The question here is at which pressure the volume per atom of FeCoNi6B4 (Amm2) reaches 8.38 Å³, within 0.02 Å³. It is answered with PBEsol calculations in VASP 6.6.1. For this question the available runs cover 0, 4, 8 and 12 GPa only.

At 8 GPa, the starting point, the calculation yields 8.26 Å³. The value so far is too low, and since pressure lowers the volume per atom, the next setting to try is 0 GPa, which gives 8.49 Å³.

By a linear estimate from the last two runs, the target should lie near 3.8 GPa. Using the closest available setting, 4 GPa, gives 8.37 Å³. This meets the target of 8.38 Å³ within the tolerance, and the search is complete.